Among 14 crystals that contain silicon, we look for a volume per atom of 13.0 Å³ within 0.5 Å³, calculating one candidate after another with r2SCAN in VASP. The following table gives the known mean atomic mass for all candidates.

| candidate | structure | mean atomic mass (u) |
|---|---|---|
| SiPb3 | P-4m2 | 162.42 |
| Pd2Pt2Si3Ge | Pm | 94.99 |
| PdPtSi | I-4m2 | 109.86 |
| TaSiGe | Fdd2 | 93.89 |
| SiPbC2 | P6_3mc | 64.83 |
| ZnSiO3 | R3c | 28.29 |
| HfCoNiSi2 | I-4m2 | 70.46 |
| PdSi | rock salt | 67.25 |
| Si3Ge2 | R3m | 45.90 |
| HfTiSi2 | Pmc2_1 | 70.63 |
| Hf2SiGeO8 | I-4 | 48.81 |
| TaMoSi2Ge2 | Amm2 | 79.72 |
| Si2GeN4 | Imma | 26.40 |
| Si4GeC5 | Imm2 | 24.50 |

In earlier results for crystals that contain silicon, the mean atomic mass and the volume per atom mostly rose together, with a higher mean atomic mass matching a larger volume per atom. This informs which candidate comes next.

The first candidate is Si2GeN4, and its volume per atom comes out as 8.8 Å³. The result falls short of the target. We move to a higher mean atomic mass and take Hf2SiGeO8 (48.81 u), which yields 10.0 Å³. A straight line through the last two results puts the target at a mean atomic mass of about 104.84 u. Of the remaining candidates, PdPtSi comes nearest (109.86 u), and it gives 15.4 Å³. Linear estimate from the last two results: a mean atomic mass of about 82.73 u. The nearest remaining candidate, TaMoSi2Ge2 at 79.72 u, gives 14.8 Å³. Since the value is above the target, we turn to HfCoNiSi2, with a lower mean atomic mass of 70.46 u. It returns 13.2 Å³. That meets the target of 13.0 Å³ within the tolerance. The search ends here, after five runs.